The question addressed here is which biaxial strain in the (001) plane brings the Fermi velocity of CoSi2 (fluorite) to 7.85 ×10⁵ m/s, to within 0.01 ×10⁵ m/s, and it is answered by a series of rSCAN calculations with Quantum ESPRESSO. The crystal structures were taken from an earlier relaxation with r2SCAN. The setup permits computations at -3, -2, -1 and 0 %, and no further settings are included in the series.

The first run, at 0 %, gives 7.95 ×10⁵ m/s. The extreme setting used in the first run produced a value that was too high, which leaves only one side of the range open. The run with −2 % follows and gives 7.85 ×10⁵ m/s. With this value inside the tolerance, the search is complete after two runs.